For Na3ClO (Pm-3m), we search for the biaxial strain in the (111) plane that brings the band gap to 2.091 eV, within 0.008 eV. Each run uses PBEsol in Quantum ESPRESSO. The available runs use -2, -1, 0, +1 and +2 %, and nothing lies in between.

The search begins at -1 %, which gives 2.115 eV. The value is too high, but one run cannot tell us the direction. So we try +1 % and obtain 2.036 eV. A linear estimate from the last two runs puts the target near -0.4 %. We run the nearest available setting, 0 %, and obtain 2.092 eV. The result falls within the tolerance, which completes the search.

All runs from the steps above appear in the table below, in the sequence in which they take place.

| strain (%) | band gap (eV) |
|---|---|
| -1 | 2.115 |
| 1 | 2.036 |
| 0 | 2.092 |